Suppose we need GaN (wurtzite) with a minimum direct gap of 1.78 eV, within 0.01 eV. Which shear strain between [1-100] and [0001] achieves this? Calculations with PBEsol in VASP 6.6.1 will tell. Calculations are available only at the following settings: 0, +1.5, +3 and +4.5 %.

We begin at 0 % and obtain 1.90 eV. Here the first result is too high, and it came from an extreme setting. That leaves settings on one side only. Taking +1.5 % next, we obtain 1.87 eV.

The last step helped but did not go far enough. At +3 % the result is 1.83 eV. The linear estimate from the last two runs is about +4.9 %. Taking the nearest setting, +4.5 %, we find 1.78 eV. That value lies close enough to the target of 1.78 eV, and the search stops after four runs.